Which of these 8 crystals of space group P3m1 has a minimum direct gap of 0.7 eV, give or take 0.1 eV? We work through them one by one with HSE06 runs in the unnamed plane-wave code. The crystal structures were relaxed beforehand with PBE.

Here is the mean atomic mass for every candidate, known before the search:

```
candidate	mean atomic mass (u)
MgHgTeSe	107.87
AlGaIn2N4	47.80
Al2GaSb2As	73.69
AlGaIn2As4	78.25
AlGaIn2P4	56.28
Y2Al3BN6	29.47
ZnHgO2	74.49
Si5Ge	35.51
```

Earlier work on crystals of space group P3m1 suggests a rule of thumb: where the mean atomic mass is higher, the minimum direct gap is mostly smaller. We follow it here. Starting with AlGaIn2N4: 1.4 eV. Too high, so we chose Al2GaSb2As, with a higher mean atomic mass of 73.69 u. It gives 0.7 eV. This is the crystal we were looking for, found after two runs.